## Matching a target electron affinity within a set of films that contain aluminium

Among 13 films that contain aluminium, one with an electron affinity of 3.48 eV, within 0.09 eV, is to be found. Candidates are calculated one at a time with PBE in Quantum ESPRESSO. Values of band gap from earlier calculations are given for each candidate in the table below.

| candidate | crystal structure | film | band gap (eV) |
|---|---|---|---|
| ScAlInN3(100) | – | 10 Å, Sc at the surface | 1.394 |
| TaAlO4(110) | C2/m | 10.9 Å | 3.800 |
| Al2In2AsP3(11-20) | – | 8 Å, As at the surface | 1.463 |
| AlIn2Cu3O6(100) | C2/m | 7.1 Å | 0.166 |
| AlCuSe2(110) | I-42d | 10.0 Å | 1.224 |
| Al3GaAs3P(010) | Cm | 8.0 Å | 1.184 |
| AlInSbAs(110) | P222_1 | 4.4 Å | 1.279 |
| AlInO3(001) | C2/m | 11.7 Å | 0.919 |
| AlGaSbAs(11-20) | P3m1 | 10.6 Å | 0.943 |
| AlGaPN(11-20) | R3m | 3.5 Å | 2.404 |
| Al2CO(100) | Ima2 | 7.9 Å | 0.327 |
| ScAlAs2(11-20) | R-3m | 3.8 Å | 0.890 |
| AlGa4As5(11-20) | R3m | 6.1 Å | 0.344 |

Among films that contain aluminium, a larger band gap has mostly gone with a smaller electron affinity in earlier results. The choice is guided by this. The first candidate is AlCuSe2(110), with an electron affinity of 4.11 eV. To bring the result down, Al2In2AsP3(11-20) is calculated next, with a larger band gap of 1.463 eV. It gives 3.92 eV. From a straight line through the two latest results, a band gap of about 2.016 eV is expected to meet the target. AlGaPN(11-20), with 2.404 eV, is nearest among the remaining ones. Result: 3.44 eV. This crystal meets the target. The search was completed in three runs.